# Indium-doped crystals screened for substitution energy

I used r2SCAN in VASP to find which of 11 indium-doped crystals reaches a substitution energy of 3.5 eV. The tolerance was 0.1 eV, and each run covered one candidate. Here is the change in volume per atom of each candidate, taken from earlier calculations.

```
candidate,crystal structure,defect,change in volume (%)
Al6CuPt,P4/mmm,"In-doped, cell of 32 atoms",1.9
Al4Ga2P3N3,P3m1,"In-doped, cell of 48 atoms",1.1
MgTe,wurtzite,"In-doped, cell of 36 atoms",1.2
SiGe3O8,C2,"In-doped, cell of 24 atoms",4.6
MoC,P6_3/mmc,"In-doped, cell of 32 atoms",1.7
Zn3Si2GeN6,P31m,"In-doped, cell of 36 atoms",2.7
TiMoN2,P3m1,"In-doped, cell of 32 atoms",2.1
MgCdHgS3,P3m1,"In-doped, cell of 24 atoms",1.3
ZrHfGe2O8,I-4,"In-doped, cell of 24 atoms",4.0
SiGe3Sn2,P3m1,"In-doped, cell of 24 atoms",-0.2
SrAlSi,P-6m2,"In-doped, cell of 24 atoms",1.2
```

I went by a trend seen in earlier results for indium-doped crystals. Those with a larger change in volume per atom mostly have a higher substitution energy. The search began with In-doped TiMoN2. That gives 3.3 eV. The result is below the target. I moved to a crystal with a larger change in volume per atom, In-doped Zn3Si2GeN6 with 2.7 %. It comes out at 2.5 eV. With In-doped Zn3Si2GeN6, the rule of thumb failed. Other factors besides change in volume per atom matter here. We fall short of the target, so the next candidate is In-doped ZrHfGe2O8, with a larger change in volume per atom of 4.0 %. Its result is 2.9 eV. This falls short. In-doped SiGe3O8 has a larger change in volume per atom, 4.6 %, so I tried it next. It gives 3.5 eV. That matches the target of 3.5 eV. The search ends with this crystal, after four runs.